Biaxial strain in the (0001) plane and the density of ZnCdSeS (P3m1)

At which biaxial strain in the (0001) plane does the density of ZnCdSeS (P3m1) come to 5.24 g/cm³, within a tolerance of 0.01 g/cm³? This is established through calculations with PET-OMAD-S using UPET. For this purpose, computations are limited to the values -3, -2, -1 and 0 %.

The starting point is 0 %, which gives 5.11 g/cm³.

The result so far is too low. The relation that stretching a crystal usually lowers its density determines the side on which the search continues, and the calculation at -2 % yields 5.25 g/cm³. This value lies within the tolerance, and the search concludes.